We sought the strain along [001] under uniaxial stress at which the mean nearest-neighbour distance of VInCd2O6 (C2/m) reaches 1.9703 Å, within 0.0008 Å, using PBEsol calculations in VASP. Within this study, runs can be made at -2, -1, 0, +1 and +2 % and at no other setting.

We started at 0 %, which gives 1.9647 Å. At this stage the result was too low. It is known that stretching a crystal usually moves its atoms apart, so +1 % was chosen next, giving 1.9686 Å. Because the previous step did not go far enough, the next run was at +2 %. It gives 1.9726 Å. No setting reached the target of 1.9703 Å. The neighbouring settings +1 % and +2 % bracket it, but neither result lies within the tolerance. The closest is +1 %, with 1.9686 Å, and linear interpolation between the two results places the target at about +1.4 %.